The volume per atom of SnS2 (Fd-3m) depends on the biaxial strain in the (001) plane. We seek the setting that gives 24.53 Å³, within 0.03 Å³, using calculations with PBE in the unnamed plane-wave code. The search is restricted to the settings at which runs can be performed, namely -0.5, 0, +0.5 and +1 %.

At 0 %, the initial run gives 24.47 Å³. Because stretching a crystal usually gives it more volume, a result that is too low tells us on which side of the current setting to look. The next run uses +1 % and yields 24.74 Å³. The results at 0 % and +1 % lie on either side of the target, so we choose +0.5 %, which lies between them. This gives 24.61 Å³. We conclude that the target of 24.53 Å³ cannot be met with the available settings. It falls between the results for 0 % and +0.5 %, neighbours in the list, and both miss the tolerance. The closest result, 24.47 Å³, belongs to 0 %. A linear fit between the two points reaches the target at about +0.21 %.

The table that follows records each of the preceding runs, listed in the order in which they were carried out.

\begin{tabular}{lr}
\hline
strain (\%) & volume per atom (Å³) \\
\hline
0 & 24.47 \\
1 & 24.74 \\
0.5 & 24.61 \\
\hline
\end{tabular}